A target band gap among crystals of space group Cm that contain nitrogen

Which of 10 crystals of space group Cm that contain nitrogen has a band gap of 1.5 eV, within 0.1 eV? The band gap is calculated with PBEsol in Quantum ESPRESSO, one candidate at a time. Atomic positions and cells were first relaxed with PBE.

The table lists the known mean atomic mass for each candidate.

| candidate | mean atomic mass (u) |
|---|---|
| Al3InN4 | 31 |
| TaNb3N4O4 | 48 |
| YAl3N4 | 28 |
| ZrNb2WN4 | 65 |
| Ta5NbC2N4 | 90 |
| ScGaInN3 | 45 |
| B2AsN | 28 |
| ZrNb2MoN4 | 54 |
| Y2ScInN4 | 49 |
| ScAlInN3 | 38 |

For crystals of space group Cm that contain nitrogen, earlier results link a higher mean atomic mass to a smaller band gap in most cases, which helps pick the next candidate.

ZrNb2WN4 comes first. Its band gap is 0.0 eV. The last result is too low. A lower mean atomic mass points to ScAlInN3 (38 u), which gives 1.7 eV. Linear estimate: a mean atomic mass of about 41 u. Nearest remaining candidate: ScGaInN3, at 45 u. Result: 1.5 eV. That matches 1.5 eV within the tolerance. The search stops after three runs.